To find which of 16 crystals of three elements has an elastic constant C11 within 10 GPa of 291 GPa, I calculated the candidates in turn with PET-OMAD-S, using UPET 0.3.1. Earlier calculations give the mean nearest-neighbour distance for each candidate, as follows:

```json
[
  {"candidate": "RbKH2", "structure": "P4/mmm", "mean nearest-neighbour distance (Å)": 2.890},
  {"candidate": "CuSiP2", "structure": "I-42d", "mean nearest-neighbour distance (Å)": 2.242},
  {"candidate": "Al2CuPd", "structure": "P-3m1", "mean nearest-neighbour distance (Å)": 2.505},
  {"candidate": "Cd4TeSe3", "structure": "P-43m", "mean nearest-neighbour distance (Å)": 2.664},
  {"candidate": "LiGaO2", "structure": "R-3m", "mean nearest-neighbour distance (Å)": 2.036},
  {"candidate": "LiZnP", "structure": "half-Heusler", "mean nearest-neighbour distance (Å)": 2.456},
  {"candidate": "Ti3Ta2Al11", "structure": "P4mm", "mean nearest-neighbour distance (Å)": 2.748},
  {"candidate": "GaAlAs2", "structure": "P3m1", "mean nearest-neighbour distance (Å)": 2.454},
  {"candidate": "Ti2TaAl5", "structure": "P4/mmm", "mean nearest-neighbour distance (Å)": 2.764},
  {"candidate": "NbSi7C8", "structure": "P3m1", "mean nearest-neighbour distance (Å)": 1.902},
  {"candidate": "Ti3Nb2N5", "structure": "R-3m", "mean nearest-neighbour distance (Å)": 2.126},
  {"candidate": "AlCuO2", "structure": "P6_3/mmc", "mean nearest-neighbour distance (Å)": 1.867},
  {"candidate": "KAgO", "structure": "I4/mmm", "mean nearest-neighbour distance (Å)": 2.245},
  {"candidate": "Zr3Hf2N5", "structure": "R-3m", "mean nearest-neighbour distance (Å)": 2.246},
  {"candidate": "TaNbC", "structure": "P3m1", "mean nearest-neighbour distance (Å)": 2.178},
  {"candidate": "ZrZnH6", "structure": "R-3m", "mean nearest-neighbour distance (Å)": 1.897}
]
```

Among crystals of three elements, a larger mean nearest-neighbour distance has mostly gone with a lower elastic constant C11 in earlier results. I let that steer which candidate to try.

1. For ZrZnH6, my first calculation, I got 178 GPa.
2. As the last result was too low, the search moved to a smaller mean nearest-neighbour distance and took AlCuO2 (1.867 Å), giving 294 GPa.

So this is the crystal I was looking for, and I stopped after two runs.